Among 13 films with (110) faces, we want the one whose ionisation energy lies within 0.09 eV of 6.57 eV. We calculate the ionisation energy for one candidate at a time with PBE, using SIESTA.

Earlier calculations give the following values of band gap for the candidates:

```
candidate,crystal structure,film,band gap (eV)
Ta2O5(110),Cmmm,3.7 Å,2.746
TiSnS4(110),Imma,5.1 Å,0.550
Cs2SiF6(110),Fm-3m,9.4 Å,6.814
Al2Ga2PN3(110),Fmm2,4.8 Å,1.030
TiSnSe4(110),Imma,10.6 Å,0.444
Cd7Se2S5(110),–,"15 Å, Se at the surface",1.431
BaWO4(110),I4_1/amd,5.7 Å,4.602
GaSb(110),zinc blende,13.2 Å,0.475
AlAgSe2(110),I-42d,4.3 Å,2.736
AlN(110),rock salt,7.2 Å,0.685
CdS(110),zinc blende,10.5 Å,1.721
BN(110),zinc blende,11.5 Å,2.497
Mg3Zn2O5(110),I4/mmm,8.6 Å,2.261
```

We rely on a trend seen earlier for films with (110) faces: where the band gap is larger, the ionisation energy is mostly higher as well. This helps decide which candidate comes next. Starting with TiSnS4(110), we obtain 5.98 eV. Too low. We move to a crystal with a larger band gap, namely CdS(110) (1.721 eV), which gives 5.88 eV. CdS(110) did not follow the rule of thumb and moved the result away from the target. We continue, keeping in mind that band gap is not the whole story. To bring the value up toward the target, we try a larger band gap. Ta2O5(110), at 2.746 eV, gives 6.62 eV. This crystal falls within the tolerance of the target, so the search ends with it.